**The maximum atomic spin moment of TiAlCoPt (Pmmm) as a function of biaxial strain in the (001) plane: locating a target value**

We look for the biaxial strain in the (001) plane that brings the maximum atomic spin moment of TiAlCoPt (Pmmm) to 0.806 μB, allowing a tolerance of 0.005 μB. The calculations use PBE in VASP 6.6.1. Since calculations could be done at -2.4, -1.6, -0.8 and 0 % only, the question must be answered among these values.

We begin at -1.6 % and obtain 0.843 μB.

The value is above the target. With only one point we cannot tell the direction, so we try -0.8 % as well, which gives 0.871 μB.

A straight line through the last two runs reaches the target at about -2.66 %. The nearest available setting is -2.4 %, which gives 0.809 μB.

The result is therefore acceptable and no further runs are needed.

The runs described above are listed below in the order in which they were carried out.

| strain (%) | max. spin moment of an atom (μB) |
|---|---|
| -1.6 | 0.843 |
| -0.8 | 0.871 |
| -2.4 | 0.809 |